**Biaxial strain in the (100) plane as a control on the density of Si3Ge3N8 (Pm)**

We ask at which biaxial strain in the (100) plane the density of Si3Ge3N8 (Pm) reaches 4.272 g/cm³, within 0.006 g/cm³, and answer this with PBEsol calculations in Quantum ESPRESSO 7.5. Calculations are available only at the following settings: -0.75, 0, +0.75 and +1.5 %.

The first run, at -0.75 %, gives 4.348 g/cm³. The current value is too high, and the physics offers a clear guide here: stretching a crystal usually lowers its density. Following this, the search turns to +0.75 %, where the value is 4.270 g/cm³. That result is close enough to the target, so no further runs are needed. In total the search took two runs. Between the calculated points, exactly 4.272 g/cm³ corresponds to roughly +0.712 %.